Strain along [11-20] under uniaxial stress as a control on the band gap of GaInSeS (R3m)

The aim is to find the strain along [11-20] under uniaxial stress at which GaInSeS (R3m) attains a band gap of 0.971 eV, to within 0.020 eV. Calculations with PBE+D3(BJ) in VASP 6.6.1 provide the answer. We restrict the runs to -3, -1.5, 0, +1.5 and +3 %, and no intermediate settings are computed.

At 0 %, the first calculation yields 0.764 eV.

The value lies below the target. One run alone does not reveal the direction, so we try −1.5 % next and obtain 0.873 eV.

The two most recent runs define a straight line that meets the target at about −2.8 %. The run at −3 %, the nearest available setting, gives 0.979 eV.

This is within the tolerance of the target value, so the search ends.